# Selecting from crystals of two elements by longitudinal speed of sound

We look among 11 crystals of two elements for one with a longitudinal speed of sound of 3.01 km/s, within 0.10 km/s. The candidates are calculated one after the other with WC, using SIESTA. The table below gives the mean atomic mass of each candidate, which is known in advance.

```
candidate     structure  mean atomic mass (u)
CsH           rock salt                  67.0
Ga2Au      antifluorite                 112.1
SiC7              P-43m                  14.0
Cd2Rh            P4/mmm                 109.2
HgTe        zinc blende                 164.1
GaP         zinc blende                  50.3
BaS2               C2/c                  67.2
AlSb           wurtzite                  74.4
MgTe           wurtzite                  76.0
LiPd               R-3m                  56.7
AuSn          NiAs type                 157.8
```

Within crystals of two elements, earlier calculations suggest that a higher mean atomic mass usually comes with a lower longitudinal speed of sound. That tendency guides which candidate is tried next. The search begins with MgTe, for which the calculation gives 3.71 km/s. As the result lies above the target, the next choice is Cd2Rh, with a higher mean atomic mass of 109.2 u. It gives 4.40 km/s. With Cd2Rh the value moved in the wrong direction, which shows that mean atomic mass does not decide everything. The search continues. Since the value exceeds the target, the next candidate should have a higher mean atomic mass. This is Ga2Au, at 112.1 u, which yields 3.25 km/s. The result is above the target. We therefore move to a higher mean atomic mass and take AuSn (157.8 u), which gives 3.09 km/s. The result fits the target, so this is the crystal in question. In all, four runs were made.